This memo reports a search among 9 crystals that contain phosphorus for one with a density of 4.04 g/cm³, to within 0.10 g/cm³. Candidates are calculated one after another with PBEsol using VASP 6.6.1.

For guidance, the table gives the already known mean atomic mass of every candidate.

| candidate | mean atomic mass (u) |
|---|---|
| Al2In3As3P2 (Cm) | 69 |
| Ca2InPO2 (I4/mmm) | 43 |
| Y2BiP3 (P-6m2) | 80 |
| LaCdPO (R-3m) | 75 |
| Na2PO8F (P3) | 19 |
| Al2In4PN5 (Cm) | 51 |
| Si5GeP8 (Pm) | 33 |
| HfRuP (P-62m) | 104 |
| In2B2SbP3 (Amm2) | 58 |

Earlier results for crystals that contain phosphorus show that those with a higher mean atomic mass mostly have a higher density. This guides the choice of candidates.

Y2BiP3 was calculated first and gives 5.66 g/cm³. Too high. Moving to a lower mean atomic mass, the next candidate is In2B2SbP3 (58 u), which gives 5.07 g/cm³. The next choice follows a straight line through the last two results, which reaches the target at a mean atomic mass near 20 u. Nearest remaining is Na2PO8F (19 u), with 1.72 g/cm³. On a linear estimate, the target corresponds to a mean atomic mass of about 46 u. Running Ca2InPO2, the closest remaining candidate at 43 u, gives 4.09 g/cm³. That matches the target of 4.04 g/cm³, and the search ends after four runs.